## Adjusting the pressure to set the volume per atom of Si2GeO6 (C222)

This section asks which pressure gives Si2GeO6 (C222) a volume per atom of 13.246 Å³, within 0.070 Å³. Each run is a PBEsol calculation in VASP 6.6.1. Runs can be carried out at 0, 3, 6, 9 and 12 GPa but not in between or beyond these settings.

The first run, at 0 GPa, gives 14.657 Å³. So far the value is too high. Since pressure lowers the volume per atom, the next run moves to the side that this points to, with 3 GPa, and gives 14.293 Å³.

From a linear estimate based on the last two runs, the target lies at about 11.6 GPa. Running at 12 GPa, the nearest available setting, yields 13.235 Å³. With the result inside the tolerance around the target of 13.246 Å³, the search is complete.